The aim is to identify which of 14 crystals that contain germanium has a refractive index of 2.248, to within 0.050. The refractive index is calculated with PBE in VASP 6.6.1, one candidate at a time.

Previous calculations have established the minimum direct gap of each candidate. The table below presents these values.

```
candidate  structure  minimum direct gap (eV)
HfGeO4         I-4m2                     3.10
Rb2GeF6        P-3m1                     5.78
Hf2GeO6         C222                     4.49
GeCO4          F-43m                     3.16
GeO2           Fd-3m                     2.58
MgGeN2        Pna2_1                     2.64
Zr3GeO8         Cmmm                     2.26
TiGeO3          P4mm                     2.66
ZrTiGe2O6       I4mm                     2.82
Ti3GeO8         Immm                     1.38
ZrHfGeO6        P3m1                     2.25
GeSnN2           R3m                     1.51
Si5GeSnC5         R3                     2.19
SiGe3N4O2         P1                     3.11
```

The choice of candidates draws on earlier results for crystals that contain germanium, which indicate that a larger minimum direct gap mostly goes together with a lower refractive index.

1. For Si5GeSnC5, the first crystal considered, the refractive index comes out as 3.065.
2. The result is above the target, which points to a crystal with a larger minimum direct gap. For Hf2GeO6, with a minimum direct gap of 4.49 eV, the value obtained is 1.622.
3. Linear estimation from the two latest results indicates a minimum direct gap of about 3.49 eV. Of those remaining, GeCO4 (3.16 eV) is the nearest, and it gives 1.622.
4. This value is too low, so a crystal with a smaller minimum direct gap is considered next: Zr3GeO8, whose minimum direct gap is 2.26 eV. It gives 2.249.

The result matches the target of 2.248 within the tolerance, so this crystal is identified as the one sought.